A search was made for the biaxial strain in the (0001) plane that brought the maximum zone-centre phonon frequency without LO shift of Cd4TeSe2S (P3m1) to 275.53 cm⁻¹, within 0.50 cm⁻¹, using calculations with PBEsol in VASP. Only the settings -2, -1, 0, +1 and +2 % were accessible to the calculations.

The search began at 0 %, where the result was 268.93 cm⁻¹. This was lower than the target. A single result did not show in which direction to move, so the calculation was repeated at +1 %, which gave 266.73 cm⁻¹.

A linear estimate from the last two runs placed the target near −3.0 %. The run was made at the closest available setting, −2 %, and gave 275.52 cm⁻¹. The value was within the tolerance, so the search concluded after three runs.